# Search among crystals of space group Cm that contain nitrogen for a crystal with a given band gap

Which of 11 crystals of space group Cm that contain nitrogen has a band gap of 1.071 eV, within 0.200 eV? I calculate the band gap candidate by candidate with PW91 in GPAW 26.7.0. For the structures, I used those obtained earlier by relaxation with PBE. The mean atomic mass is already known for each candidate:

| candidate | mean atomic mass (u) |
|---|---|
| B6PN5 | 13.82 |
| SiGeN2O | 28.95 |
| InAlN2 | 42.45 |
| YAl2InAs4N8 | 41.84 |
| AlGaInN3 | 42.26 |
| AlGa5P2N4 | 41.13 |
| LiCNO | 12.24 |
| Al3Ga2InN6 | 34.94 |
| Na2LiC3N3O3 | 14.91 |
| YGa4InN6 | 47.22 |
| YAlGa2N4 | 38.92 |

In earlier results for crystals of space group Cm that contain nitrogen, the ones with a higher mean atomic mass have mostly shown a smaller band gap. This guides which candidate I try next.

Run 1: Al3Ga2InN6, with a band gap of 1.974 eV.

Since the result exceeds the target, I choose AlGaInN3, with a higher mean atomic mass of 42.26 u. It yields 1.187 eV.

This is the crystal sought. The search is complete.